To identify the biaxial strain in the (0001) plane giving a density of 6.584 g/cm³ (tolerance 0.030 g/cm³) for WMoS4 (P-6m2), we performed PBE+D3(BJ) calculations in GPAW 26.7.0 at several settings. Runs are available at -3, -1.5, 0, +1.5 and +3 % and at no other settings.

The initial setting of 0 % results in 6.516 g/cm³.

The current value is too low. As stretching a crystal usually lowers its density, the appropriate next setting is −1.5 %, and this yields 6.681 g/cm³.

Settings −1.5 % and 0 % are adjacent among those available, and the target of 6.584 g/cm³ lies between their results, yet neither result falls within the tolerance. The closer of the two is 0 %, with 6.516 g/cm³. A linear interpolation between the two results reaches the target at about −0.6 %.